For TaSbO5 (Cmmm), we search for the pressure that yields a lattice parameter c of 7.4908 Å within 0.0050 Å, running PBE calculations in Quantum ESPRESSO. Only the settings 0, 5, 10 and 20 GPa enter the calculations, so the answer must come from among them.

We begin at 0 GPa and obtain 7.5284 Å.

The value so far is too high. Since pressure usually shortens the lattice parameters, the search moves to 10 GPa, which gives 7.4665 Å.

The two most recent runs define a straight line that meets the target at about 6.1 GPa. The run at 5 GPa, the nearest available setting, gives 7.4879 Å.

The value now falls within the tolerance, which ends the search after three runs.